Search for the biaxial strain in the (001) plane at which Sn (I4_1/amd) reaches a given mean nearest-neighbour distance

The search looks for the biaxial strain in the (001) plane that brings the mean nearest-neighbour distance of Sn (I4_1/amd) to 3.0998 Å within 0.0030 Å, using r2SCAN calculations in the unnamed code. The available settings are 0, +0.8, +1.6 and +2.4 %. Runs at other settings are not possible.

The first run, at 0 %, gives 3.0366 Å. The value is too low, and stretching a crystal usually moves its atoms apart. The next setting is therefore +1.6 %, with a result of 3.0781 Å.

From a straight line through the last two results, the target lies near +2.44 %. At +2.4 %, the closest available setting, the result is 3.0993 Å. This is within the tolerance, so the search ends.